## Setting the strain normal to the plane of NbSiC2 (P3m1) by biaxial strain in the (0001) plane

The goal is the biaxial strain in the (0001) plane at which NbSiC2 (P3m1) has a strain normal to the plane of −0.724 %, to within 0.100 %. Each run uses PET-OMAD-S in UPET. Runs are possible only at -2, -1, +1 and +2 %.

The first run, at −1 %, gives 0.645 %.
So far the result is too high. We know that a crystal that is stretched in a plane usually gets thinner across it. That points to +1 %, which gives −0.668 %.
This is within the tolerance. The search ends.